Which of 13 crystals that contain cobalt has a density of 9.82 g/cm³, within 0.30 g/cm³? To answer this, the density was calculated one candidate at a time using PBE in VASP 6.6.1.

Since the mean atomic mass is already available for every candidate, it is given in the following table.

| candidate | mean atomic mass (u) |
|---|---|
| Ti4Co4SbAs3 (P-43m) | 64.48 |
| NbCo2 (CdI2 type) | 70.26 |
| Zn5CoO6 (Cm) | 40.15 |
| MgCo3O4 (Cm) | 33.14 |
| CoNiPt (P2/m) | 104.24 |
| TiCo6SiGe5 (P-6m2) | 60.98 |
| CoIr2RuSi8 (P2/m) | 64.09 |
| Fe2CoNi3Pd2 (Pmm2) | 69.94 |
| CoSO4 (Cmcm) | 25.83 |
| Co3Pd (Cu3Au type) | 70.80 |
| CoRu4 (P-3m1) | 92.64 |
| AlCo3 (P-3m1) | 50.95 |
| Co2Pd (P-3m1) | 74.76 |

Previous results for crystals that contain cobalt reveal a tendency for a higher mean atomic mass to accompany a higher density, and the candidates were chosen with this in mind.

The first calculation was done for CoSO4, and the result is 3.71 g/cm³.

The value is below the target, so the search moves to a candidate with a higher mean atomic mass. This is Co2Pd, whose mean atomic mass is 74.76 u, and it gives 9.87 g/cm³.

This is close enough to the target of 9.82 g/cm³, so this crystal is the one that was sought, found after two runs.